We searched 9 crystals that contain silicon for a density of 8.8 g/cm³ (within 0.2 g/cm³). The density of each candidate was computed in turn with PET-MAD-S 1.6+D3(BJ) in UPET.

For guidance we list the known mean atomic mass of each candidate:

```
candidate  structure  mean atomic mass (u)
Si3Sn3N8          C2                    39
TiSi4GeN8      F-43m                    25
OsSi           P2_13                   109
Si2GeO6         C222                    25
HfSiSe        P4/nmm                    95
WSi2          P6_222                    80
HfSi2N4       P2_1/m                    42
SiSnSe3S        P3m1                    69
W2MoSi6         C222                    70
```

Earlier work on crystals that contain silicon shows that their mean atomic mass and density mostly rise together: a higher mean atomic mass tends to mean a higher density. This informs our choice.

1. For OsSi, the first candidate, we obtain 13.7 g/cm³.
2. The result exceeds the target, which points to a lower mean atomic mass. We therefore take SiSnSe3S (69 u) and obtain 5.1 g/cm³.
3. A linear estimate from the two latest results points to a mean atomic mass around 86 u, and WSi2 (80 u) is the nearest candidate still left. It gives 10.2 g/cm³.
4. From a linear estimate based on the last two results, the target corresponds to a mean atomic mass near 77 u. The closest remaining candidate is W2MoSi6 (70 u), which yields 8.9 g/cm³.

This is close enough to 8.8 g/cm³ to satisfy the tolerance, and we take this crystal as the result.